At which share of As replaced by P does the density of Al4Ga2Sb3As3 (Pm) equal 4.177 g/cm³, within 0.020 g/cm³? PBEsol calculations in the unnamed plane-wave code are used to answer this. Runs are available at 0, 33.3, 66.7 and 100 % and at no intermediate or further settings.

The run at 0 % is the first and gives 4.494 g/cm³. The first run used a setting at one end of the available range, and the result was too high. Only settings on one side are therefore left, and 66.7 % was run next. It gave 4.177 g/cm³. This is sufficiently close to the target of 4.177 g/cm³, so the search ends after two runs.